Using the unnamed code with PBEsol, we search for the strain along [0001] under uniaxial stress at which the maximum zone-centre phonon frequency without LO shift of CoSe (NiAs type) equals 285.39 cm⁻¹ within 2.00 cm⁻¹. The set of available settings is limited to -3.6, -2.4, -1.2 and 0 %.

The first run, at 0 %, gives 251.70 cm⁻¹. At the extreme setting the value is too low. With no setting further out to try, the search has to continue on the opposite side, and -1.2 % is the next candidate. Its result is 268.79 cm⁻¹. A straight line through the last two runs reaches the target at about -2.4 %. The nearest available setting is -2.4 %, which gives 285.21 cm⁻¹. As this falls within the tolerance, we stop the search, having made three runs in total.

For reference, all of the runs are collected in the following table in the order they were made.

```
strain (%)  max. phonon at Γ, no LO shift (cm⁻¹)
0                                         251.70
-1.2                                      268.79
-2.4                                      285.21
```